The task was to identify, among 9 crystals that contain zirconium, a crystal with a minimum direct gap of 3.599 eV ± 0.070 eV. I calculated candidates one by one using LDA in SIESTA. The geometries come from a prior relaxation with HSE06. Below, each candidate is shown with its mean atomic mass, known in advance.

| candidate | structure | mean atomic mass (u) |
|---|---|---|
| PbZrO3 | Imma | 69 |
| Ba2ZrHfO6 | P4/mmm | 64 |
| Ba2ZrSnO6 | P4/mmm | 58 |
| ZrO2 | P2_1/c | 41 |
| SrZrO3 | Imma | 45 |
| Ba2ZrGeO6 | P4/mmm | 53 |
| ZrGeO4 | I4_1/a | 38 |
| ZrO2 | Pca2_1 | 41 |
| MgZrO3 | Imma | 33 |

For crystals that contain zirconium, earlier results show that a higher mean atomic mass mostly goes with a smaller minimum direct gap, and I choose the next candidate on that basis. I began with PbZrO3, whose minimum direct gap I calculated as 2.189 eV. Since the value falls short of the target, I took SrZrO3, whose mean atomic mass is lower at 45 u. The result was 3.588 eV. This crystal is the one I was looking for.